At which biaxial strain in the (001) plane does the minimum direct gap of KNaMgF4 (I4mm) come to 6.42 eV, within 0.01 eV? We answer this with calculations using PBEsol in VASP. Runs are possible only at -3.6, -2.4, -1.2 and 0 %, and the search therefore stays within this set.

The first run, at -1.2 %, gives 6.35 eV. We are below the target and do not yet know the direction, so we probe -3.6 %. The result is 6.49 eV. A straight line through the two latest runs points to about -2.4 %. The closest available setting, -2.4 %, returns 6.42 eV. That meets the tolerance, so no further run is needed.